Screening crystals of the CsCl type for a target lattice parameter a

This brief records a search among 12 crystals of the CsCl type for a lattice parameter a of 2.71 Å (tolerance 0.04 Å). Each candidate is calculated in turn with the unnamed code at the r2SCAN level.

Known values of mean atomic mass for the candidates are listed in the following table.

```
candidate  mean atomic mass (u)
AgRe                      147.0
FeSi                       42.0
CoSi                       43.5
LaZn                      102.1
BaS                        84.7
CdPd                      109.4
GaCo                       64.3
RbBr                       82.7
CoSn                       88.8
VRe                       118.6
CoGe                       65.8
CuPd                       85.0
```

Among crystals of the CsCl type, a higher mean atomic mass has in earlier results mostly gone together with a larger lattice parameter a. The search makes use of this tendency. For the first candidate, CoSn, the lattice parameter a comes out as 3.14 Å. The last value being too high, GaCo follows, with a lower mean atomic mass of 64.3 u. It returns 2.84 Å. The straight line through the two most recent results reaches the target near a mean atomic mass of 53.7 u. CoSi, with 43.5 u, is the closest candidate left. Its result is 2.76 Å. The result is too high, so a crystal with a lower mean atomic mass is taken next: FeSi, with a mean atomic mass of 42.0 u. It gives 2.73 Å. This crystal therefore meets the requirement, and the search concludes after four runs.